Finding the biaxial strain in the (0001) plane that gives GeO2 (P3_221) a target band gap

We look for the biaxial strain in the (0001) plane at which GeO2 (P3_221) has a band gap of 3.25 eV, within 0.01 eV, and run PBE calculations in GPAW to find it. A run is possible at -1.2, 0, +1.2 and +2.4 %, and at no setting in between or beyond.

A first run at 0 % returns 3.21 eV.
Since the value is too low and one run gives no direction, the next run goes to -1.2 %. It returns 3.25 eV.
That matches the target of 3.25 eV within the tolerance, and the search ends after two runs.